We look for the biaxial strain in the (0001) plane at which the mean nearest-neighbour distance of ZrTiPb2O6 (R3m) reaches 2.0551 Å, within 0.0004 Å, using PBEsol in VASP. Runs can only be done at -1.6, -0.8, 0, +0.8 and +1.6 %.

We start at +0.8 % and obtain 2.0596 Å. It is known that stretching a crystal usually moves its atoms apart. As the current value is too high, the search moves to −0.8 % and obtains 2.0553 Å. That is close enough to the target of 2.0551 Å, and the search stops here.